AlGa3SbAs3 (P3m1): strain normal to the plane against biaxial strain in the (10-10) plane

For AlGa3SbAs3 (P3m1), the strain normal to the plane is to be brought to -1.76 % within 0.20 % by choosing the biaxial strain in the (10-10) plane. Runs use GFN1-xTB in tblite. Runs are possible only at -2.4, -1.2, +1.2 and +2.4 %.

A first run is made at +1.2 %. It gives -1.00 %.

+2.4 % is tried next because the value so far is too high and a crystal that is stretched in a plane usually gets thinner across it. The result is -1.86 %. The result is within the tolerance. The search is complete after two runs.